The goal was to identify which of 10 crystals of two elements has a minimum direct gap of 3.800 eV to within 0.100 eV. For this purpose, the minimum direct gap was calculated with r2SCAN+rVV10 in VASP 6.6.1, one candidate after another. Prior to these calculations, the crystal structures were relaxed with r2SCAN+D3(BJ).

The table below gives the known mean atomic mass for every candidate.

<table>
<tr><th>candidate</th><th>structure</th><th>mean atomic mass (u)</th></tr>
<tr><td>As2O3</td><td>Fdd2</td><td>39.6</td></tr>
<tr><td>PCl5</td><td>P4/nmm</td><td>34.7</td></tr>
<tr><td>Se2C</td><td>Pbcn</td><td>56.7</td></tr>
<tr><td>SnCl4</td><td>P2/c</td><td>52.1</td></tr>
<tr><td>SnO</td><td>Pmn2_1</td><td>67.4</td></tr>
<tr><td>AuCl3</td><td>P2_1/c</td><td>75.8</td></tr>
<tr><td>GaSe</td><td>P6_3mc</td><td>74.3</td></tr>
<tr><td>BiI</td><td>C2/m</td><td>167.9</td></tr>
<tr><td>SiBr4</td><td>P2_1/c</td><td>69.5</td></tr>
<tr><td>SiCl3</td><td>C2/m</td><td>33.6</td></tr>
</table>

Since earlier results for crystals of two elements show that a smaller minimum direct gap is mostly found where the mean atomic mass is higher, the search was directed accordingly.

1. The initial calculation, for SiCl3, gives 5.461 eV.
2. This is above the target, so we turned to a crystal with a higher mean atomic mass, namely GaSe (74.3 u), which gives 1.392 eV.
3. A straight line through the last two results puts the target at a mean atomic mass of about 50.2 u. Of those left, SnCl4 comes nearest (52.1 u), and it gives 2.909 eV.
4. A straight line through the last two results puts the target at a mean atomic mass of about 39.1 u. Of the candidates left, As2O3 comes nearest, with 39.6 u. It gives 3.780 eV.

Its value matches the target of 3.800 eV within the tolerance, so this is the crystal that was sought.